For LaAlO3 (cubic perovskite), the biaxial strain in the (001) plane is varied until the volume per atom comes within 0.02 Å³ of 10.65 Å³. All runs use PBEsol in Quantum ESPRESSO 7.5. Calculations can be run at -1.5, -0.75, 0, +0.75 and +1.5 % and at no other settings.

At −1.5 %, the first result is 10.56 Å³. So far the result is too low. Since stretching a crystal usually gives it more volume, the search moves to −0.75 %. The value there is 10.66 Å³. This lies close enough to the target of 10.65 Å³. The search stops after two runs.